# A screen of crystals that contain manganese for a given maximum atomic spin moment

This record asks which of 12 crystals that contain manganese has a maximum atomic spin moment of 4.11 μB, to within 0.04 μB. The maximum atomic spin moment is calculated for one candidate at a time with PBE in CP2K. Earlier calculations give the following values of volume per atom for the candidates:

```
candidate              volume per atom (Å³)
MnF2 (rutile)                         13.51
MnZn (CsCl type)                      14.14
MnRh2Sn (Heusler)                     15.96
MnMo3 (R-3m)                          14.73
Rb2MnS2 (Ibam)                        30.97
CsMnI3 (P6_3/mmc)                     43.21
MnGaPt (half-Heusler)                 18.13
Mn2CdTe3 (P-6m2)                      25.91
MnCdTe2 (I-42d)                       33.98
LuMnCoO4 (R3m)                        12.36
Li2MnSn (Heusler)                     17.32
MnCrTe2 (P4/mmm)                      24.49
```

Earlier results for crystals that contain manganese show that those with a larger volume per atom mostly have a larger maximum atomic spin moment, and this guided the choice of candidates.

A first calculation for Rb2MnS2 returns 4.68 μB.

The value is above the target, so Mn2CdTe3 is chosen for its smaller volume per atom of 25.91 Å³. Its result is 4.50 μB.

Draw a straight line through the last two results. It reaches the target near a volume per atom of 14.95 Å³. The closest remaining candidate is MnMo3 (14.73 Å³), and it gives 0.00 μB.

Taking the last two results as points on a straight line places the target at a volume per atom near 24.94 Å³. With 24.49 Å³, MnCrTe2 is the nearest remaining candidate. It gives 4.88 μB.

With the result too high, the next choice is Li2MnSn, which has a smaller volume per atom (17.32 Å³). The calculation gives 4.57 μB.

Too high. Moving to a smaller volume per atom, the search takes MnRh2Sn, at 15.96 Å³, which returns 4.11 μB.

That matches 4.11 μB closely enough, so the search stops after six runs.